BaZrAl2O6 (P4/mmm): finding the right pressure for a target density

Here's the question. At what pressure does the density of BaZrAl2O6 (P4/mmm) reach 5.893 g/cm³, within 0.020 g/cm³? We answer it with MACE-MPA-0 calculations in MACE. The choices are 0, 2.5, 5 and 10 GPa. Those are the only settings we can run.

First run: 0 GPa. Result: 5.779 g/cm³. Right now we are too low. Here is the physics: pressure raises the density. That points to 2.5 GPa. The result is 5.860 g/cm³. That step went the right way, but not far enough. So we go further, to 5 GPa. We get 5.938 g/cm³. No setting hits the target. 5.893 g/cm³ falls between the results of 2.5 GPa and 5 GPa, which are neighbours. Both miss the tolerance. 2.5 GPa comes closest, at 5.860 g/cm³. Drawing a line between them, we would hit the target near 3.6 GPa.